# Setting the mean nearest-neighbour distance of InN (rock salt) by adjusting the biaxial strain in the (001) plane

At what biaxial strain in the (001) plane does InN (rock salt) reach a mean nearest-neighbour distance of 2.278 Å, to within 0.002 Å? Calculations with PBEsol in VASP answer this. Only the settings 0, +0.8, +1.6 and +2.4 % are available for runs.

We start at 0 %, which gives 2.325 Å. The first run used the setting at one end of the range, and its value came out too high. That leaves only the settings on one side, so +1.6 % is tried next. It gives 2.294 Å. A linear estimate from the last two runs gives about +2.43 %. The nearest setting we can use is +2.4 %, and it yields 2.279 Å. This meets the target of 2.278 Å within the tolerance, so no further runs are needed.